## Finding the thickness of a film with (10-10) faces that gives AlAs (wurtzite) a wanted minimum direct gap

The task: find the thickness of a film with (10-10) faces at which AlAs (wurtzite) has a minimum direct gap of 2.969 eV, to within 0.040 eV. Each run is an r2SCAN calculation in GPAW. Only the settings 3.5, 7, 10.5 and 14 Å are available for runs.

At 7 Å, the first result is 2.214 eV. This is below the target, but one point does not give a direction. A second run at 3.5 Å gives 2.965 eV. That is close enough to 2.969 eV, so we stop.